## Al2AsP (R3m): density against biaxial strain in the (0001) plane

Al2AsP (R3m): which biaxial strain in the (0001) plane gives a density of 3.036 g/cm³, to within 0.005 g/cm³? Calculations with rSCAN in VASP 6.6.1 should answer this. We are restricted to -1, -0.5, 0, +0.5 and +1 %. Any other setting cannot be run.

Run 1, at 0 %, gives 3.072 g/cm³. +0.5 % next, because the value is too high and stretching a crystal usually lowers its density. Result: 3.050 g/cm³.

From a linear estimate the target lies at about +0.82 %. The run at +1 %, as near as is available, gives 3.027 g/cm³. Between +0.5 % and +1 % there is no further setting, and the target of 3.036 g/cm³ sits between them. Neither result is within tolerance. Nearest: +1 %, giving 3.027 g/cm³. Interpolating linearly gives about +0.80 %.